Density of NaMgF3 (Pnma) as a function of biaxial strain in the (001) plane

The aim is to find the biaxial strain in the (001) plane at which the density of NaMgF3 (Pnma) reaches 3.021 g/cm³, within 0.006 g/cm³. This is determined with PBEsol calculations in the unnamed plane-wave code. Runs are available at 0, +0.75, +1.5 and +2.25 % and at no intermediate or further settings.

The first calculation is done at +2.25 % and gives 2.978 g/cm³. Because stretching a crystal usually lowers its density, a value that is too low indicates which side to search. The next setting was +1.5 %, and the result was 3.006 g/cm³. A linear estimate based on the last two runs gives +1.10 %. This is rounded to the nearest available setting, +0.75 %, which gives 3.034 g/cm³. Neither +0.75 % nor +1.5 % gives a result within the tolerance, although 3.021 g/cm³ lies between the two, and no setting lies between them. Of the two, +0.75 % is closer, with 3.034 g/cm³. A linear estimate puts the target at about +1.10 %.

The runs described above are listed in the following table in order of execution.

| strain (%) | density (g/cm³) |
|---|---|
| 2.25 | 2.978 |
| 1.5 | 3.006 |
| 0.75 | 3.034 |